**Matching a required change in volume per atom within lead-doped crystals**

Which of 12 lead-doped crystals has a change in volume per atom of 3.06 %, to within 0.20 %? Each candidate is calculated in turn with MACE-MPA-0 in MACE.

The candidates and their distance to the site's neighbours, taken from earlier calculations, are shown below.

```
candidate   crystal structure                      defect  mean distance to neighbours (Å)
AlGa3P2N2                P3m1  Pb-doped, cell of 32 atoms                             2.36
MoP                   WC type  Pb-doped, cell of 36 atoms                             2.64
AlGaW2B2                 Amm2  Pb-doped, cell of 30 atoms                             2.60
InTlTe2                I4/mcm  Pb-doped, cell of 32 atoms                             3.63
LiMg2                   P-3m1  Pb-doped, cell of 24 atoms                             3.21
Ba2TaBiO6                 R-3  Pb-doped, cell of 40 atoms                             2.45
AlGaO3                    R32  Pb-doped, cell of 40 atoms                             2.19
Ga3AlN4                    Pm  Pb-doped, cell of 32 atoms                             2.21
YAlIn2N4                   Pm  Pb-doped, cell of 32 atoms                             2.40
In2CdSnAs4              I-42m  Pb-doped, cell of 32 atoms                             2.74
AlN                 rock salt  Pb-doped, cell of 54 atoms                             2.18
In2S3                    R-3c  Pb-doped, cell of 30 atoms                             2.82
```

Earlier results for lead-doped crystals show that those with a larger distance to the site's neighbours mostly have a smaller change in volume per atom, which guides the choice of candidate. First, Pb-doped LiMg2 is calculated: 1.22 %. As the result is too low, the search moves to a smaller distance to the site's neighbours, choosing Pb-doped In2CdSnAs4 (2.74 Å). This gives 0.89 %. Pb-doped In2CdSnAs4 goes against the expected trend, moving the result away from the target. Other factors besides the distance to the site's neighbours must matter. As the result is too low, the search moves to a smaller distance to the site's neighbours, choosing Pb-doped Ga3AlN4 (2.21 Å). This gives 3.66 %. A linear estimate from the last two results points to a distance to the site's neighbours of roughly 2.32 Å. The closest remaining candidate is Pb-doped AlGa3P2N2, at 2.36 Å, which gives 4.30 %. For Pb-doped AlGa3P2N2 the result moves away from the target, which shows that the distance to the site's neighbours does not decide everything. As the result is too high, the search moves to a larger distance to the site's neighbours, choosing Pb-doped AlGaW2B2 (2.60 Å). This gives 3.06 %. This is the crystal that matches 3.06 %, so the search finishes here.